Screening crystals of three elements for a given elastic constant C33

The task is to pick out, from 11 crystals of three elements, a crystal whose elastic constant C33 is 142.1 GPa within 20.0 GPa. Candidates are run one after another with PET-MAD-S 1.6 in UPET 0.3.1. Previously calculated volume per atom per candidate:

| candidate | structure | volume per atom (Å³) |
|---|---|---|
| ZrHf4N5 | I4/mmm | 11.730 |
| MgZnSe2 | R3m | 24.490 |
| Zr3Si3N8 | R3 | 11.707 |
| CdRuP2 | R3m | 20.642 |
| Ti3SiGe2 | P6_3/mmc | 17.105 |
| CuIr2W | P4/mmm | 14.038 |
| TaW2N3 | R32 | 10.351 |
| Ga2InSb3 | P3m1 | 30.950 |
| Nb2CuAg | P4mm | 16.493 |
| WSiC2 | R3m | 11.396 |
| ZnGeN2 | R-3m | 9.489 |

Earlier results for crystals of three elements show that those with a larger volume per atom mostly have a lower elastic constant C33. Used this to choose the next candidate. The first crystal calculated is CuIr2W, giving 338.5 GPa. Since the last result is too high, tried CdRuP2 (a larger volume per atom, 20.642 Å³) and got 145.7 GPa. This crystal meets the target of 142.1 GPa. Search ended after two runs.